We want the strain along [100] under uniaxial stress at which the uniaxial stress of Sc2Al2InN5 (Immm) reaches −13.222 GPa, within 1.000 GPa. r2SCAN calculations in VASP 6.6.1 answer this. We can run the calculation only at -3, -1.5, +1.5 and +3 %.

At −1.5 % the calculation gives −6.630 GPa.

Physics points the way here: more stretching needs more tensile stress. With the value too high, we pick −3 %. The result is −13.904 GPa. This meets the target of −13.222 GPa. The search ends.